Runs with PW91 in GPAW are used to find the pressure at which the volume per atom of TaNbW2 (F-43m) equals 16.20 Å³ within 0.04 Å³. Calculations are available only at the following settings: 0, 3, 6 and 12 GPa.

A first calculation at 6 GPa yields 16.55 Å³. The value so far is too high. Since pressure lowers the volume per atom, the next run moves to 12 GPa, which gives 16.19 Å³. The search is complete, since the result now meets the target of 16.20 Å³ within the tolerance. It used two runs. Between the runs, an interpolation places 16.20 Å³ at about 11.83 GPa.